### Mg3BiAs2P (P-6m2): finding the pressure that gives the wanted lattice parameter a

Question: at which pressure does the lattice parameter a of Mg3BiAs2P (P-6m2) reach 4.5764 Å, within 0.0030 Å? Calculations with PET-OMAD-S+D3(BJ) in UPET are used to find out. We can set up runs at 0, 0.5, 1, 1.5 and 2 GPa and at no other setting.

The first setting tried is 0 GPa, which gives 4.5917 Å. So far the value is too high. Known from physics: pressure usually shortens the lattice parameters. Next run uses 1 GPa and gives 4.5581 Å.

Straight-line estimate: 0.46 GPa. The run at 0.5 GPa, nearest to it, yields 4.5743 Å. That is within the tolerance of the target, so the search stops here.